Goal: among 12 films that contain nitrogen, one with an ionisation energy of 6.66 eV, within 0.10 eV. Candidates run one by one with PBE in VASP.

Each candidate already has a calculated mean nearest-neighbour distance, listed below.

\begin{tabular}{lrrr}
\hline
candidate & crystal structure & film & mean nearest-neighbour distance (Å) \\
\hline
Si2CN4(100) & Aea2 & 11.1 Å & 1.49 \\
Ga2PN(11-20) & – & 8 Å, N at the surface & 2.04 \\
Si2N2O(110) & Cmc2\_1 & 18.9 Å & 1.67 \\
Si2GeN4(001) & P2\_1/m & 13.6 Å & 1.73 \\
AlGa5N6(10-10) & P31m & 4.8 Å & 1.88 \\
Lu2YSc3In3N9(010) & – & 7 Å, Lu at the surface & 2.28 \\
YN(110) & rock salt & 3.5 Å & 2.16 \\
Si3N4(0001) & P6\_3/m & 7.3 Å & 1.69 \\
TiHgN2(11-20) & P3m1 & 3.4 Å & 1.87 \\
Ge15Sb2N18(0001) & – & 8 Å, Sb at the surface & 1.93 \\
MgRuN2(11-20) & R3m & 9.8 Å & 1.91 \\
AlGaInN3(11-20) & P3m1 & 9.9 Å & 1.93 \\
\hline
\end{tabular}

Earlier results for films that contain nitrogen show that those with a larger mean nearest-neighbour distance mostly have a lower ionisation energy. This guides the choice. Run 1 is Si2GeN4(001), with ionisation energy at 5.85 eV. The result is too low, so Si2CN4(100) follows, its mean nearest-neighbour distance smaller at 1.49 Å. Result 6.57 eV. This is the crystal sought, found after two runs.